We seek the shear strain ε_xz at which the shortest interatomic distance of Ru (hcp) reaches 2.636 Å within 0.002 Å, using calculations with PBE in the unnamed code. Computations were restricted to 0, +0.29, +0.57, +0.86, +1.14, +1.43, +1.71 and +2 %.

At 0 %, the first run yields 2.661 Å. The first run used an extreme setting and gave a value above the target, so only settings on one side remain. The next is +0.29 %, which gives 2.654 Å.

A straight line through the last two runs reaches the target at about +1.04 %. The nearest available setting, +1.14 %, gives 2.636 Å. This is within tolerance of the target, and the search ends.